The band gap of WS2 (P6_3/mmc) was to be brought to 1.310 eV, within 0.020 eV, by choosing the biaxial strain in the (0001) plane. Each run used HSE06 in PySCF 2.15.1. Structure relaxation had been done earlier with PBE+D3(BJ). Runs were possible only at 0, +1.2, +2.4 and +3.6 %.

A first calculation at 0 % returned 1.372 eV. The search opened at an extreme setting. The value there exceeded the target, so the next run moved inward to +1.2 %, which yielded 1.358 eV.

The last step went the right way but not far enough, so the next run was at +2.4 %. It gave 1.237 eV. No setting met the tolerance. The target of 1.310 eV lay between the results for +1.2 % and +2.4 %, two neighbouring settings, but neither result came within the tolerance. The closest was +1.2 %, at 1.358 eV. A linear interpolation between the two results reached the target at about +1.7 %.